### How to pick, from crystals of three elements, a crystal with a given minimum direct gap

Here we search among 10 crystals of three elements for a crystal with a minimum direct gap of 1.692 eV, give or take 0.050 eV. Each candidate is calculated separately with HSE06@PBE in GPAW. For these calculations we started from crystal structures that had been relaxed with PBEsol.

The table below gives the mean atomic mass of each candidate, a value we already know before the search begins.

| candidate | mean atomic mass (u) |
|---|---|
| Hf2GeN4 (R3m) | 69.4 |
| Na4I2O (I4/mmm) | 51.7 |
| Cd2TeS (P-4m2) | 96.1 |
| Ge5SnN8 (Pm) | 42.4 |
| Mg3AsP (Pmm2) | 35.8 |
| BiSbS3 (C2) | 85.4 |
| BaPTe3 (P2_1/c) | 110.2 |
| AlIn3N4 (C2/m) | 53.4 |
| Sr3GaN3 (P6_3/m) | 53.5 |
| In2CdO4 (spinel) | 58.0 |

A helpful pattern comes from earlier results for crystals of three elements: when the mean atomic mass is higher, the minimum direct gap is mostly smaller. We use this to decide where to look.

1. For AlIn3N4, the first candidate, the result is 2.357 eV.
2. This is too high, so we next try a crystal with a higher mean atomic mass: Hf2GeN4, whose mean atomic mass is 69.4 u. It gives 1.669 eV.

That is close enough to 1.692 eV, which makes this crystal the one we wanted. We needed two runs to find it.